We are looking for a crystal among 10 crystals that contain aluminium whose c-axis phonon-limited resistivity at 300 K is 24.63 μΩ cm, to within 2.00 μΩ cm. Each candidate is calculated with PBEsol in the unnamed plane-wave code, one after the other.

For each candidate, the Drude plasma energy is known from previous calculations, as listed below.

```
candidate,structure,Drude plasma energy (eV)
Hf2Al3Ir,R-3m,3.9
AlWMoC,P3m1,4.2
AlRu,NiAs type,7.3
TiTaAlMo,P4mm,3.2
Al3NiRhRu,P4mm,4.4
TaAlCoNi,P4mm,4.8
Hf2Al3Ni,R-3m,3.6
Al2CuPt,P3m1,6.4
Nb2AlC,R3m,4.7
AlNiRh,P3m1,5.3
```

A useful guide comes from earlier results for crystals that contain aluminium: where the Drude plasma energy is higher, the c-axis phonon-limited resistivity at 300 K is mostly lower.

1. For the first candidate, AlRu, the result is 2.97 μΩ cm.
2. Since the value is too low, we picked Al2CuPt, which has a lower Drude plasma energy of 6.4 eV. The result is 7.10 μΩ cm.
3. The target lies higher, so we went to a crystal with a lower Drude plasma energy: AlNiRh, at 5.3 eV, which gives 17.80 μΩ cm.
4. A linear estimate from the two most recent results gives a Drude plasma energy of about 4.6 eV. The nearest remaining crystal is Nb2AlC, with 4.7 eV, and it gives 65.41 μΩ cm.
5. The last two results define a straight line that reaches the target at a Drude plasma energy of about 5.2 eV. Among those left, TaAlCoNi is closest (4.8 eV), and its result is 24.54 μΩ cm.

This is within the tolerance, so this crystal is the one sought.